# Biaxial strain in its plane and the electron affinity of HfSe2 (single layer)

At which biaxial strain in its plane does the electron affinity of HfSe2 (single layer) reach 4.635 eV, within 0.007 eV? This is answered by calculations with HSE06 in VASP. The structures used here come from an earlier relaxation with PBEsol. Only the settings 0, +1, +2 and +4 % can be computed.

We begin at 0 %, which yields 4.769 eV. An extreme setting was used first, and the value it produced is above the target. Because no setting lies further out, the search proceeds inward to +2 %, which gives 4.700 eV. A linear estimate gives about +3.9 %. The next run uses the nearest available setting, +4 %, and yields 4.635 eV. The target is reached within the tolerance after three runs, and the search ends here.